We search 14 crystals that contain silver for one with a mean nearest-neighbour distance of 3.0819 Å, within 0.0200 Å, and calculate the mean nearest-neighbour distance with PET-OMat-S in UPET 0.3.1 for one candidate at a time.

For every candidate, the mean atomic mass is known in advance. The table lists it.

\begin{tabular}{lrr}
\hline
candidate & structure & mean atomic mass (u) \\
\hline
AgRu & R-3m & 104.5 \\
Li4CuAgAs2 & R3m & 43.6 \\
Ti2Nb2Cu5Ag & P4mm & 70.7 \\
Sc2AgS4 & I4/mmm & 46.6 \\
Nb2Ni3Ag & R-3m & 78.3 \\
AlAg3 & Pmmn & 87.6 \\
TaCoAgRu & Pmmm & 112.2 \\
Al2NiCu4Ag & R3m & 59.3 \\
KAgBr3 & R3c & 77.3 \\
GaCu2Ag4Sn & Amm2 & 93.4 \\
Hf3Ag & Cu3Au type & 160.8 \\
NaGa2AgTe4 & I-4 & 97.6 \\
Zr2Ti2CuAg & P4mm & 74.9 \\
NiAgO2 & R-3m & 49.6 \\
\hline
\end{tabular}

Earlier results for crystals that contain silver show that those with a higher mean atomic mass mostly have a larger mean nearest-neighbour distance, and this guides the choice.

For Zr2Ti2CuAg, the first candidate, we get 2.8128 Å. The result is too low, so we move to a crystal with a higher mean atomic mass: TaCoAgRu, with 112.2 u. It gives 2.6789 Å. TaCoAgRu does not follow the rule of thumb: its result moves away from the target. Other factors besides mean atomic mass play a part, and we keep searching. To bring the value up, we take Hf3Ag, a crystal with a higher mean atomic mass of 160.8 u. The result is 3.0924 Å. With this result the crystal matches 3.0819 Å, and the search stops after three runs.